### AlInPt (half-Heusler): finding the biaxial strain in the (001) plane that gives the wanted mean nearest-neighbour distance

Goal: a mean nearest-neighbour distance of 2.7156 Å for AlInPt (half-Heusler), within 0.0020 Å, by adjusting the biaxial strain in the (001) plane. Calculations: PBE, GPAW. Runs are possible at 0, +1.2, +2.4 and +3.6 % and at no other settings.

I began with 0 % and got 2.6966 Å.

The result so far is too low. Since stretching a crystal usually moves its atoms apart, I moved to +2.4 %, which gives 2.7152 Å.

The target of 2.7156 Å is met within the tolerance, and the search stops.